## Finding a crystal with a wanted transverse speed of sound among crystals that contain chromium

Among 16 crystals that contain chromium, I looked for one with a transverse speed of sound of 2.1 km/s, within 0.1 km/s, calculating the transverse speed of sound with PBEsol in the unnamed code for one candidate at a time.

For each candidate, the volume per atom has been calculated previously and is given in the following table.

```
candidate   structure  volume per atom (Å³)
CsCrS2           R-3m                21.966
Cr2Al          I4/mmm                12.206
CrMo3N4         P-6m2                 9.329
Ta4CrRu3N4       I4mm                11.548
CrPd3Pt            Cm                14.315
CrMo3C2N2       P-6m2                 9.530
Hf2CrCN2         P3m1                10.680
MgCr2O4      I4_1/amd                10.169
Ta4Cr3RuN4       I4mm                11.078
NbCrN2           Imma                 9.575
CrPdPt3            Cm                14.294
MgCr2O4        spinel                10.315
Cr3B2          P4/mbm                 8.696
MgCr4CdSe8      F-43m                21.525
LiCr3O8          Pnnm                11.545
Cr2Pd3Pt5          Pm                14.363
```

Among crystals that contain chromium, a larger volume per atom has mostly gone together with a lower transverse speed of sound in earlier results, and this guided the search. The search began with MgCr2O4 (spinel), which gave 4.1 km/s. Since this exceeds the target, I turned to a crystal with a larger volume per atom, namely Cr2Pd3Pt5 (14.363 Å³), and obtained 2.3 km/s. To bring the value down, the next crystal needed a larger volume per atom. I took MgCr4CdSe8, with 21.525 Å³, and the result was 2.2 km/s. This is the crystal sought. The search took three runs in total.